Target mean nearest-neighbour distance of Ba2HfTiO6 (Fm-3m): scan in biaxial strain in the (111) plane

At which biaxial strain in the (111) plane does Ba2HfTiO6 (Fm-3m) reach a mean nearest-neighbour distance of 2.1666 Å, within 0.0030 Å? This is determined by calculations with PET-OMat-S+D3(BJ) in UPET. Calculations are available only at -3, -2, -1 and 0 %.

The first run, at 0 %, gives 2.1868 Å. The current value is too high. Since stretching a crystal usually moves its atoms apart, the next setting is -2 %, which gives 2.1601 Å. Target bracketed by -2 % and 0 %. Next run at -1 %: 2.1733 Å. The search ends without a match. The target 2.1666 Å lies between the results for the adjacent settings -2 % and -1 %, and both are outside the tolerance. -2 % comes closest (2.1601 Å). A straight line between the two results gives about -1.5 %.